# Which of the crystals of four elements has the wanted formation energy?

Here the question was which of 12 crystals of four elements reaches a formation energy of -0.8257 eV/atom, to within 0.1000 eV/atom. The candidates were done one after another with MACE-MPA-0 in MACE.

The table below lists the mean nearest-neighbour distance for each candidate, as known from earlier calculations.

<table>
<tr><th>candidate</th><th>mean nearest-neighbour distance (Å)</th></tr>
<tr><td>Ba3Ti4PbO12 (I4mm)</td><td>2.066</td></tr>
<tr><td>Ca2GaSbO6 (P4/mmm)</td><td>2.085</td></tr>
<tr><td>Al2GaInS6 (Cm)</td><td>2.328</td></tr>
<tr><td>ZnCuPb2O6 (R3)</td><td>2.077</td></tr>
<tr><td>ZnIn2GeO6 (P-6m2)</td><td>1.985</td></tr>
<tr><td>Co2NiRuSi8 (Pmm2)</td><td>2.329</td></tr>
<tr><td>Co2PdIrSi8 (P2/m)</td><td>2.331</td></tr>
<tr><td>Cd2Hg2TeS3 (P3m1)</td><td>2.628</td></tr>
<tr><td>AlIn3Cu4O8 (P2/m)</td><td>1.926</td></tr>
<tr><td>RbCa2Nb3O10 (P4/mmm)</td><td>2.093</td></tr>
<tr><td>Al3B2As3P2 (R3m)</td><td>2.206</td></tr>
<tr><td>ZnCdPb6Se8 (P2/m)</td><td>2.856</td></tr>
</table>

Earlier results for crystals of four elements show that those with a larger mean nearest-neighbour distance mostly have a higher formation energy. That gives a sensible way to choose which candidate to try.

I started with Ba3Ti4PbO12, which gives -3.0416 eV/atom.

Since the value falls short, the next candidate is Cd2Hg2TeS3, whose mean nearest-neighbour distance of 2.628 Å is larger. The result is -0.3171 eV/atom.

This is more than the target, which points toward a smaller mean nearest-neighbour distance. Co2NiRuSi8, with 2.329 Å, gives -0.4207 eV/atom.

Too high, so the next choice is a crystal whose mean nearest-neighbour distance is smaller. That is Al2GaInS6, at 2.328 Å, and it comes out at -0.7985 eV/atom.

That is close enough to -0.8257 eV/atom, so the search stops with this crystal.